Which of 13 films with (100) faces has an electron affinity of 5.1 eV, within 0.1 eV? The electron affinity is calculated with PBE in SIESTA 5.4.2, one candidate at a time.

Earlier calculations give the mean nearest-neighbour distance of each candidate, listed below.

| candidate | crystal structure | film | mean nearest-neighbour distance (Å) |
|---|---|---|---|
| Na5Br4Cl(100) | I4/mmm | 6.3 Å | 2.91 |
| HfTiO4(100) | – | 8 Å, O at the surface | 1.91 |
| IrWO4(100) | P-42_1m | 9.2 Å | 1.92 |
| HfO2(100) | P4_2/nmc | 9.0 Å | 2.06 |
| ZrO2(100) | P4_2/nmc | 9.0 Å | 2.07 |
| BaTa2O6(100) | Pbam | 6.1 Å | 2.00 |
| GeO2(100) | P4_12_12 | 7.5 Å | 1.78 |
| ZrTiO4(100) | Pmma | 5.8 Å | 1.93 |
| ScInO3(100) | C2/m | 11.5 Å | 2.08 |
| MgZn2O3(100) | C2 | 14.5 Å | 1.97 |
| Zn4CdTe5(100) | I-4m2 | 6.6 Å | 2.68 |
| Al2GaAs3(100) | I-4m2 | 4.0 Å | 2.44 |
| Cd4HgS5(100) | I-4m2 | 6.3 Å | 2.53 |

Previous calculations on films with (100) faces show a tendency for the electron affinity to be smaller when the mean nearest-neighbour distance is larger, and this informs the selection. Starting with BaTa2O6(100), the result is 2.7 eV. The value lies below the target. The next candidate has a smaller mean nearest-neighbour distance: GeO2(100), at 1.78 Å, which gives 5.1 eV. The crystal therefore meets the requirement, and the search stops after two runs.